A search among crystals of three elements for a wanted value of effective electron mass

Among 12 crystals of three elements, I looked for one with an effective electron mass of 1.23 mₑ (within 0.02 mₑ), calculating candidates one by one with LDA in Quantum ESPRESSO. The geometries used here come from an earlier relaxation with rev-vdW-DF2. For each candidate, the minimum direct gap from earlier calculations is as follows.

```
candidate  structure  minimum direct gap (eV)
PtAsF           P3m1                      1.5
Ga2PBr         P-6m2                      0.8
MoTeSe         P-3m1                      1.2
WMoSe4         P-3m1                      1.3
MgGeO2          P4mm                      2.1
GeSnSe2       Pmc2_1                      0.8
MgSnS2          P4mm                      1.1
MoTeSe        P6_3mc                      1.2
PtBrCl            Cc                      1.2
CdSn3O4           Cm                      0.9
HfCdCl6         R-3m                      3.6
WMoTe4         P-6m2                      0.9
```

Earlier results for crystals of three elements show that those with a larger minimum direct gap mostly also have a larger effective electron mass, and this is used to guide the choice of candidates.

Starting with WMoTe4, the result is 0.45 mₑ. That is too low, so the next candidate should have a larger minimum direct gap: HfCdCl6, at 3.6 eV. It gave 1.22 mₑ. This is the crystal in question, and the search ends after two runs.